Using r2SCAN in VASP 6.6.1, the minimum direct gap of 16 crystals that contain cadmium is calculated one at a time until one comes to 3.68 eV, within 0.10 eV. I should mention that the geometries were relaxed with PBEsol before these calculations were done. We already know the mean atomic mass of all the candidates. They are listed here:

```
candidate      structure  mean atomic mass (u)
Cd2HgTe2Se          P3m1                126.60
MgCdC2O6             R-3                 25.67
BaCdSbF           P4/nmm                 97.62
MgCd4S5            I-4m2                 63.42
Cd3HgSe4           P-43m                106.71
CdAl2O4             Cmcm                 32.91
BeCdSeS              R3m                 58.11
Mg2CdO3           P6_3mc                 34.84
Cd3HgTe4              Cm                131.03
Cd3HgSe4              Cm                106.71
Mg2ZnCdS4           C2/m                 44.33
Zn3CdO4             P3m1                 46.57
ZnCdSnO4            Imma                 51.50
TiCdH2O4              Pm                 28.29
Zn2Cd2TeSe3           Pm                 90.01
CdSe         zinc blende                 95.69
```

In earlier results for crystals that contain cadmium, the ones with a higher mean atomic mass were mostly the ones whose minimum direct gap was smaller, and that guided the order of the search.

1. I started with Zn3CdO4, which gave 0.55 eV.
2. The result lies below the target. The next candidate was MgCdC2O6, with a lower mean atomic mass of 25.67 u, and it gave 5.27 eV.
3. Drawing a straight line through the last two results, the target should lie near a mean atomic mass of 32.71 u. The closest remaining candidate is CdAl2O4 (32.91 u), which gave 3.62 eV.

Since that is close enough to 3.68 eV, this crystal is the one the search was meant to find, and the search ends after three runs.